### Screening crystals of space group Cmc2_1 by mean nearest-neighbour distance

Among 11 crystals of space group Cmc2_1, one with a mean nearest-neighbour distance of 2.67 Å within 0.03 Å is the goal. We compute the mean nearest-neighbour distance candidate by candidate with r2SCAN+D3(BJ) in the unnamed code.

For every candidate, the mean atomic mass is available beforehand and appears in the table below.

\begin{tabular}{lr}
\hline
candidate & mean atomic mass (u) \\
\hline
Al2InN3 & 35 \\
GaInSeS2 & 66 \\
GaInTe3 & 113 \\
In2O3 & 56 \\
AlGaO3 & 29 \\
K2S3 & 35 \\
In2Te3 & 122 \\
In2S3 & 65 \\
In2Se3 & 93 \\
AlGa2N3 & 35 \\
AlHO2 & 15 \\
\hline
\end{tabular}

Earlier results for crystals of space group Cmc2_1 show that those with a higher mean atomic mass mostly have a larger mean nearest-neighbour distance, and this guides the choice of the next candidate.

For the first candidate, AlGaO3, the calculation gives 1.83 Å. To raise the result, the next candidate is In2Se3, whose mean atomic mass of 93 u is higher. It gives 2.60 Å. That is too low, so the next candidate has a higher mean atomic mass: GaInTe3, at 113 u. It gives 2.67 Å. This matches the target of 2.67 Å, and the search stops after three runs.